# Which biaxial strain in the (001) plane brings Ba2HfTiO6 (Fm-3m) to the target mean nearest-neighbour distance?

The aim is to find the biaxial strain in the (001) plane at which Ba2HfTiO6 (Fm-3m) reaches a mean nearest-neighbour distance of 2.1856 Å, to within 0.0006 Å. We use PBEsol calculations, run in VASP 6.6.1. The workflow supports runs at 0, +0.8, +1.6 and +2.4 % and at no other settings.

We start at 0 %, which gives 2.1729 Å. So far the result is too low. We know that stretching a crystal usually moves its atoms apart, and that points the search toward +0.8 %. The run with +0.8 % gave 2.1765 Å. A linear estimate based on the last two runs gives about +2.82 %. The closest available choice is +2.4 %, which yields 2.1855 Å. That falls within the tolerance, which finishes the search after three runs.